The question considered is which of 12 films with (110) faces reaches an electron affinity of 3.5 eV, with a tolerance of 0.1 eV. The electron affinity is computed candidate by candidate, with HSE06@PBE in GPAW. Before the present calculations, each structure was relaxed with PBEsol. The band gap of each candidate is known from earlier calculations and is listed below.

```
candidate      crystal structure                    film  band gap (eV)
RbH(110)               rock salt                  16.8 Å          3.117
Si4PN3O2(110)                  –   9 Å, P at the surface          2.925
YAl2N3(110)               Cmc2_1                  10.0 Å          3.074
SrCaF4(110)                    –  8 Å, Ca at the surface          7.652
HfSiO4(110)             I4_1/amd                   9.3 Å          6.291
Lu2Si2O7(110)               C2/m                  15.8 Å          5.952
ZnBeO2(110)                I-42d                   7.5 Å          4.513
Pb5TeSe4(110)               C2/m                   8.2 Å          1.361
CsTlICl(110)                P4mm                   6.8 Å          4.001
LiAgCl2(110)              P4/mmm                  13.3 Å          2.794
ZrO2(110)               I4_1/amd                   5.7 Å          5.798
AlSb(110)                      –  9 Å, Sb at the surface          1.246
```

For films with (110) faces, earlier results indicate that band gap and electron affinity mostly move in opposite directions. Candidates with a larger band gap are therefore expected to have a smaller electron affinity.

For SrCaF4(110), the first crystal calculated, the electron affinity is 1.0 eV. This result is too low. A crystal with a smaller band gap is therefore next. This is YAl2N3(110), with a band gap of 3.074 eV. It gives 1.5 eV. Since the result is below target, Pb5TeSe4(110) is chosen for its smaller band gap of 1.361 eV. It gives 3.5 eV. The search therefore ends with this crystal, having required three runs in total.